To identify which of 14 crystals of space group Immm reaches an effective electron mass of 0.31 mₑ, within 0.02 mₑ, the candidates are calculated in turn with r2SCAN in the unnamed plane-wave code. The table below lists the band gap of the candidates as known from earlier calculations.

```
candidate   band gap (eV)
NaLiCu2S2            1.92
NaLiCu2O2            1.71
SrCd2O3              0.53
Sc4GaN5              0.81
Hf2SiSnO8            2.75
Sc2AlN3              0.88
MgPb2TeSe2           0.55
Na3Ag2Cl5            2.55
Ba2SrCaO8            3.15
AlIn2N3              1.39
YGa2N3               1.36
Sc2TaN3O             0.44
Mg2VO3               2.11
NaLiCu2Se2           1.22
```

It is known from earlier results for crystals of space group Immm that the effective electron mass is mostly larger when the band gap is larger. The search is directed accordingly.

As the first candidate, SrCd2O3 is calculated, and its effective electron mass comes out as 0.23 mₑ. The value lies below the target. The next candidate, Sc4GaN5, has a larger band gap (0.81 eV) and yields 0.32 mₑ. With this result, the search is concluded. This crystal meets the target.